Target: a density of 5.336 g/cm³ ± 0.006 g/cm³ for YAlO3 (R-3c). The setting varied is biaxial strain in the (0001) plane, and each run is a PET-MAD-S 1.6 calculation in UPET. The available settings are limited to 0, +0.5, +1 and +1.5 %.

The search begins at 0 %, which yields 5.378 g/cm³. It is known that stretching a crystal usually lowers its density. As the value at this point was too high, +0.5 % was chosen next and returned 5.336 g/cm³. The result falls within the tolerance, which completes the search.